The biaxial strain in the (110) plane at which the in-plane stress of Sr2ZrTiO6 (I4/m) reaches 9.270 GPa, within 1.000 GPa, is sought by calculations with PET-OMat-S in UPET. The available settings are limited to -3, -1.5, +1.5 and +3 %.

The first run, at +1.5 %, gives 4.779 GPa. Because more stretching needs more tensile stress, and the value so far is too low, the search was moved to +3 %. A value of 8.939 GPa was found. At +3 %, the value of 8.939 GPa lies within the tolerance of the target, and the search is ended after two runs.